I now ask what pressure brings the maximum zone-centre phonon frequency without LO shift of BN (R3m) to 1370.56 cm⁻¹, allowing a tolerance of 1.00 cm⁻¹. To find out, I carried out a series of r2SCAN+rVV10 calculations in VASP. The available data are limited to the settings 0, 1.5, 3 and 4.5 GPa.

At 0 GPa, the starting point, the result is 1364.03 cm⁻¹.
I began at one end of the range of settings, and the result there was too low. All remaining candidates lie on the opposite side, so the second run uses 3 GPa. It gives 1377.43 cm⁻¹.
A straight line through the last two runs reaches the target at about 1.5 GPa. The nearest available setting is 1.5 GPa, and there I obtain 1370.96 cm⁻¹.
That is close enough to 1370.56 cm⁻¹, and the search is complete.